## Search among crystals of space group I-42d that contain phosphorus for a given effective hole mass

This search looked for a crystal among 8 crystals of space group I-42d that contain phosphorus whose effective hole mass came to 0.13 mₑ within 0.01 mₑ, calculating each candidate in turn with PBE in GPAW.

Before the search, the minimum direct gap of each candidate was known from earlier calculations. The values were these.

| candidate | minimum direct gap (eV) |
|---|---|
| CdSiP2 | 1.42 |
| MgSiP2 | 1.38 |
| ZnSnP2 | 0.70 |
| MgSnP2 | 1.20 |
| AgPN2 | 2.55 |
| MgGeP2 | 1.53 |
| ZnSiP2 | 1.36 |
| ZnGeP2 | 1.17 |

The choice of candidates followed earlier results for crystals of space group I-42d that contain phosphorus, in which a larger minimum direct gap mostly came with a larger effective hole mass. MgSnP2 was calculated first and gave 0.25 mₑ. The value lay above the target. ZnGeP2, with a smaller minimum direct gap of 1.17 eV, was calculated next and gave 0.18 mₑ. This was too high, so a crystal with a smaller minimum direct gap came next: ZnSnP2, with 0.70 eV. It gave 0.14 mₑ. This was the crystal that had been looked for, and the search ended.